Out of 13 crystals that contain indium, I wanted one whose effective hole mass came to 0.5 mₑ within 0.1 mₑ. I ran LDA calculations in ABINIT, one candidate after another.

For each candidate, the band gap from earlier calculations is shown in the table.

```
candidate  structure  band gap (eV)
GaIn2P3           Cm          0.699
GaIn3P4        P-43m          0.808
ScInN2         I-42d          1.991
Al2InAsP2      I-4m2          1.383
Al3InO6           R3          3.945
GaIn2BiO6         R3          1.701
InAlN2        Pmc2_1          1.548
Al2GaInO6         Cm          2.717
Al2InP2N       I-4m2          0.331
AlIn3O6           R3          1.975
ZnIn2Se4         I-4          0.849
ZnGaInTe4        I-4          0.893
GaInN2        Pmc2_1          0.693
```

I relied on a trend seen in earlier results for crystals that contain indium: a larger band gap mostly came with a larger effective hole mass.

First I calculated AlIn3O6. Its effective hole mass was 2.2 mₑ. That was too high, so I took a crystal with a smaller band gap next: GaInN2, with a band gap of 0.693 eV. It gave 0.2 mₑ. A straight line through the last two results put the target at a band gap of about 0.885 eV. Of the crystals left, ZnGaInTe4 came nearest (0.893 eV), and it gave 0.2 mₑ. Since the value was too low, I went for Al2InAsP2, with a larger band gap of 1.383 eV. It came out at 0.2 mₑ. Too low, so I moved to a larger band gap and tried GaIn2BiO6, whose band gap is 1.701 eV. The result was 2.0 mₑ. The last two points, on a straight line, pointed to a band gap of about 1.436 eV. Among the remaining crystals, InAlN2 with 1.548 eV was closest. It gave 0.5 mₑ. Since that was close enough to 0.5 mₑ, this crystal was the one sought.